## Search over strain along [110] under uniaxial stress for a target minimum direct gap in Ba2IClF2 (P4mm)

Sought here is the strain along [110] under uniaxial stress that gives Ba2IClF2 (P4mm) a minimum direct gap of 4.37 eV within 0.01 eV. The values come from PBEsol in the unnamed code. Sampling is restricted to -1, -0.5, 0, +0.5 and +1 %, with nothing in between.

A first calculation at −1 % returns 4.29 eV. With the first run at a limit of the range and its value too low, the remaining choices all lie on one side. The run at −0.5 % yields 4.31 eV. From the last two results, a straight line suggests roughly +1.00 %. The nearest choice is +1 %, which gives 4.37 eV. This falls within the tolerance, so the search for 4.37 eV ends with three runs.

Each run named in the text is listed here, earliest first.

| strain (%) | minimum direct gap (eV) |
|---|---|
| −1 | 4.29 |
| −0.5 | 4.31 |
| 1 | 4.37 |